The task is to pick, from 12 crystals of three elements, a crystal with an effective electron mass of 0.45 mₑ within 0.03 mₑ. We calculate the effective electron mass with PBEsol in VASP, one candidate at a time. We begin from the band gap of each candidate, known from earlier calculations and shown in the table below.

| candidate | structure | band gap (eV) |
|---|---|---|
| Ga5Sb4P | I-4 | 0.30 |
| In2CdSe4 | Aem2 | 0.65 |
| MgZnO2 | P-3m1 | 1.87 |
| YNbO4 | C2/m | 3.35 |
| Si3Sn3N8 | R3 | 1.46 |
| SrBiO3 | P2_1/c | 0.38 |
| GeSnO4 | P312 | 2.44 |
| Mg5CdO6 | C2/m | 2.86 |
| Al3InO6 | C2/m | 3.25 |
| ZrHfO4 | I4_1/a | 4.23 |
| Mg5Cd2Se7 | Immm | 0.37 |
| GaB4N5 | R3m | 2.12 |

In earlier results for crystals of three elements, the band gap and the effective electron mass mostly rise together, those with a larger band gap having a larger effective electron mass. We follow this trend in choosing.

1. The first candidate is Ga5Sb4P, and its effective electron mass comes out as 0.02 mₑ.
2. The result is too low. Following the rule of thumb, we pick GaB4N5, which has a larger band gap of 2.12 eV, and obtain 0.48 mₑ.

With 0.48 mₑ, GaB4N5 reaches the target of 0.45 mₑ, and we stop after two runs.